## A crystal with a chosen density of states near the Fermi level among films with (010) faces

The task is to find, among 12 films with (010) faces, a crystal whose density of states near the Fermi level is 0.44 states/eV per atom within 0.02 states/eV per atom. Calculations with PBE in CP2K 2026.2 treat one candidate after another. Earlier calculations give the mean nearest-neighbour distance of each candidate:

```json
[
  {"candidate": "TaAgW3(010)", "crystal structure": "Cm", "film": "9.1 Å", "mean nearest-neighbour distance (Å)": 2.68},
  {"candidate": "Ti2Ir2Si3Ge(010)", "crystal structure": "–", "film": "9 Å, Ge at the surface", "mean nearest-neighbour distance (Å)": 2.42},
  {"candidate": "WP2(010)", "crystal structure": "Cmc2_1", "film": "16.6 Å", "mean nearest-neighbour distance (Å)": 2.29},
  {"candidate": "SiGeSn2(010)", "crystal structure": "–", "film": "8 Å, Sn at the surface", "mean nearest-neighbour distance (Å)": 2.60},
  {"candidate": "TiGe2(010)", "crystal structure": "Fddd", "film": "4.3 Å", "mean nearest-neighbour distance (Å)": 2.64},
  {"candidate": "WMo(010)", "crystal structure": "Cmmm", "film": "6.7 Å", "mean nearest-neighbour distance (Å)": 2.69},
  {"candidate": "TaNb2Mo(010)", "crystal structure": "–", "film": "9 Å, Ta at the surface", "mean nearest-neighbour distance (Å)": 2.78},
  {"candidate": "W3Mo2Si10(010)", "crystal structure": "Fmmm", "film": "7.9 Å", "mean nearest-neighbour distance (Å)": 2.55},
  {"candidate": "TaNb2CN2(010)", "crystal structure": "Immm", "film": "8.8 Å", "mean nearest-neighbour distance (Å)": 2.16},
  {"candidate": "Cr2SbAs(010)", "crystal structure": "–", "film": "7 Å, Sb at the surface", "mean nearest-neighbour distance (Å)": 2.53},
  {"candidate": "HfWO4(010)", "crystal structure": "Cmmm", "film": "14.0 Å", "mean nearest-neighbour distance (Å)": 2.00},
  {"candidate": "CoMo2S4(010)", "crystal structure": "C2/m", "film": "8.0 Å", "mean nearest-neighbour distance (Å)": 2.28}
]
```

The choice of candidate follows a pattern seen earlier for films with (010) faces. Where the mean nearest-neighbour distance is larger, the density of states near the Fermi level is mostly higher as well.

1. Starting with Ti2Ir2Si3Ge(010), we obtain a density of states near the Fermi level of 0.68 states/eV per atom.
2. Since the value exceeds the target, TaNb2CN2(010) follows, with a smaller mean nearest-neighbour distance of 2.16 Å. It yields 0.45 states/eV per atom.

That settles the search: this crystal is the one wanted.